### A screen of crystals that contain lithium for a chosen formation energy

Among 12 crystals that contain lithium, we looked for one with a formation energy of −2.372 eV/atom, within 0.090 eV/atom. The formation energy was calculated with SevenNet-0+D3(BJ) in SevenNet, candidate by candidate.

For each candidate, the mean atomic mass was known in advance. The table gives it.

```
candidate	mean atomic mass (u)
Li2SiGeO5 (Cc)	21.6
NaLiTa2O6 (Pmm2)	48.8
LiBS2 (I-42d)	20.5
KLiBi2O6 (R32)	56.0
LiGaBr4 (Cmmm)	66.0
Li2GePbSe4 (I-4)	76.2
LiScO2 (I4_1/amd)	21.0
LiLa4CuO8 (Cmmm)	53.9
LiBiO3 (R-3c)	52.8
KLiNb2O6 (R3)	32.8
LiAgAu2Br8 (P-1)	95.7
Na3LiTa2Nb2O12 (Cm)	40.8
```

Earlier results for crystals that contain lithium showed a pattern. Those with a higher mean atomic mass mostly had a higher formation energy. This guided the choice. We started with Li2GePbSe4. It gave −0.680 eV/atom. That was too high. So a crystal with a lower mean atomic mass came next: KLiNb2O6, with 32.8 u. It gave −2.484 eV/atom. Fitting a straight line to the last two results gave a mean atomic mass of about 35.5 u. The next run was on Na3LiTa2Nb2O12, with 40.8 u. The value was −2.429 eV/atom. That was within the tolerance, so this crystal was the one sought. No more crystals were tried.